The aim is to find the pressure at which NaLaTi2O6 (I-42m) has a minimum direct gap of 2.14 eV, to within 0.01 eV. Each run uses optB88-vdW in SIESTA. The crystal structures were relaxed beforehand with PBEsol. Results can be obtained at 0, 2, 4 and 8 GPa, but not at intermediate settings.

Starting at 0 GPa, the calculation returns 2.11 eV. A value too low at the extreme setting leaves settings on one side only. Of these, 2 GPa comes next. Its result is 2.14 eV. This meets the tolerance. The search is complete.